Locating a crystal with a chosen mean nearest-neighbour distance among crystals of space group I-4

The question is which of 10 crystals of space group I-4 has a mean nearest-neighbour distance of 2.68 Å, within 0.03 Å. We calculate the mean nearest-neighbour distance for one candidate at a time, with MACE-MPA-0 in MACE 0.3.16.

For every candidate, the mean atomic mass is known beforehand. It is given in the following table.

\begin{tabular}{lr}
\hline
candidate & mean atomic mass (u) \\
\hline
RbLaAu4O8 & 81 \\
TiAlAgTe4 & 99 \\
Be2SiSnP4 & 36 \\
SrCaAu4O8 & 75 \\
AlGa4Sb5 & 91 \\
ScAl2InN4 & 34 \\
Zr2HfNbO8 & 48 \\
MgCd4O5 & 55 \\
ZrHfTa2O8 & 63 \\
AlGaIn2N4 & 48 \\
\hline
\end{tabular}

To guide the choice, we rely on a trend seen in earlier results for crystals of space group I-4: where the mean atomic mass is higher, the mean nearest-neighbour distance is mostly larger as well.

We start with ZrHfTa2O8 and obtain a mean nearest-neighbour distance of 1.99 Å.

The value falls short of the target. A candidate with a higher mean atomic mass is TiAlAgTe4 (99 u), and its result is 2.67 Å.

Hence this crystal is the one we set out to find, and the search ends.